### Candidates among crystals that contain gallium for a required estimated Vickers hardness

The task is to find, among 13 crystals that contain gallium, one whose estimated Vickers hardness equals 7.75 GPa within 0.30 GPa. Each candidate is calculated in turn with VASP 6.6.1 at the PBE level.

For each candidate, the bulk modulus from earlier calculations is given in the table below.

```
candidate     structure  bulk modulus (GPa)
GaN            wurtzite                 171
Ga2SbP             P3m1                  55
GaP                R-3m                  69
Al2GaIn3N6         P31m                 147
GaIn2Sb2P          P3m1                  45
Ga2AsP             P3m1                  68
Ga3InSb2As2        Amm2                  48
Ga4SbAsP2          Pmm2                  63
Al2Ga3Sb2As3      I-4m2                  55
AlGaPN           P222_1                 111
Ga2InAsP2          Imm2                  65
Ga3InSb4          P-43m                  42
Ga2InSbP2          P3m1                  57
```

Among crystals that contain gallium, those with a higher bulk modulus have mostly been found to have a higher estimated Vickers hardness as well. The choice is guided accordingly.

For Al2Ga3Sb2As3, the first candidate, an estimated Vickers hardness of 5.22 GPa is calculated.

As the value lies below the target, GaP is selected, having a higher bulk modulus of 69 GPa. It gives 7.55 GPa.

This crystal is accordingly taken as the one that was looked for, and no further crystals are examined.